### Finding the biaxial strain in its plane that gives SrZrTe6 (single layer) a chosen film height

The question here is at which biaxial strain in its plane the film height of SrZrTe6 (single layer) reaches 9.180 Å, to within 0.006 Å. We answer it with PET-OMat-S calculations in UPET. The available settings are -0.75, 0, +0.75 and +1.5 %. Any answer therefore has to be one of these values.

The first run, at 0 %, gives 9.260 Å. This is too high, and a single run does not tell us which way to go. So we make a second run, at -0.75 %, which gives 9.297 Å.

A straight line through the last two runs reaches the target at about +1.62 %. The nearest available setting is +1.5 %, which gives 9.183 Å. This meets the target within the tolerance, and the search stops here. All together, three runs were made.